This section searches 12 films with (010) faces that contain sulfur for an ionisation energy of 6.66 eV, within 0.06 eV. Calculations are done individually with GPAW, using HSE06@PBE. The crystal structures had been relaxed with PBE before these calculations. Values of band gap for each candidate, from earlier calculations, are listed below.

\begin{tabular}{lrrr}
\hline
candidate & crystal structure & film & band gap (eV) \\
\hline
Zn4SeS3(010) & Cm & 9.8 Å & 3.22 \\
Zr2SO3(010) & – & 10 Å, S at the surface & 3.60 \\
Cd4Se3S(010) & Cm & 4.3 Å & 2.97 \\
Mg3Zn3Se5S(010) & Cm & 12.3 Å & 3.04 \\
Zn3TeSeS(010) & Cm & 6.1 Å & 2.92 \\
Ge2TeS(010) & Cm & 6.0 Å & 1.25 \\
Ag2S(010) & Cmcm & 14.8 Å & 2.22 \\
ZnCdHgS3(010) & Cm & 6.1 Å & 2.49 \\
Zn3Te2S(010) & Cm & 18.9 Å & 1.92 \\
Ga2S3(010) & Cc & 9.8 Å & 2.81 \\
ZnCdHg2S4(010) & Cm & 4.1 Å & 2.59 \\
NaBiS2(010) & Fdd2 & 8.8 Å & 1.71 \\
\hline
\end{tabular}

Earlier results for films with (010) faces that contain sulfur show that those with a larger band gap mostly have a higher ionisation energy. This guides the choice of candidates.

1. First run: Ag2S(010), with an ionisation energy of 6.29 eV.
2. The result falls short of the target. The next candidate has a larger band gap: ZnCdHg2S4(010) (2.59 eV), which gives 6.50 eV.
3. Fitting a straight line to the last two points, the target corresponds to a band gap near 2.87 eV. Zn3TeSeS(010), at 2.92 eV, is the nearest candidate left and yields 6.28 eV.
4. The result for Zn3TeSeS(010) moved away from the target, contrary to the rule of thumb, so the band gap is not the only factor. The search continues. Since the value is below the target, Zn4SeS3(010) is chosen next for its larger band gap of 3.22 eV. It yields 6.73 eV.
5. A straight line through the last two results puts the target at a band gap of about 3.17 eV. Of the remaining candidates, Mg3Zn3Se5S(010) comes nearest (3.04 eV), and it gives 6.66 eV.

This crystal is the one sought, and the search ends.